Using VASP with PBEsol, runs for Nb2MoN3 (P-6m2) at different values of strain along [1-100] under uniaxial stress are made until the uniaxial stress comes within 1.0 GPa of −16.3 GPa. Of all possible settings, only -3, -1.5, +1.5 and +3 % can be used in a run.

At +3 %, the first calculation returns 13.8 GPa. Because more stretching needs more tensile stress, a value that is too high means stepping toward −1.5 %. Result: −7.7 GPa.

Drawing a straight line through the two latest results puts the target at about −3.3 %, so −3 % is used as the nearest available setting. Result: −16.1 GPa. Close enough to −16.3 GPa. Done after three runs.